We want the pressure that brings the volume per atom of MgAl2GeC (P3m1) to 14.71 Å³, with a tolerance of 0.05 Å³. To find it, we run calculations with PET-OMat-S in UPET at several settings. Keep in mind that results can be obtained for 0, 1.5, 3, 4.5 and 6 GPa only, so those are the settings we can check.

We start at 0 GPa. The result is 15.67 Å³. The value so far is too high. Since pressure lowers the volume per atom, the next setting should be 1.5 GPa. It gives 15.38 Å³. A straight line through the last two runs reaches the target at about 5.0 GPa. The nearest available setting is 4.5 GPa, and it gives 14.90 Å³. From the last two results, a straight line suggests about 5.7 GPa. So we try 6 GPa, the nearest available setting. The result is 14.69 Å³. That is close enough to the target of 14.71 Å³, and we can stop.

The table below lists every run described above, in the order in which it was made.

```json
[
  {"pressure (GPa)": 0, "volume per atom (Å³)": 15.67},
  {"pressure (GPa)": 1.5, "volume per atom (Å³)": 15.38},
  {"pressure (GPa)": 4.5, "volume per atom (Å³)": 14.90},
  {"pressure (GPa)": 6, "volume per atom (Å³)": 14.69}
]
```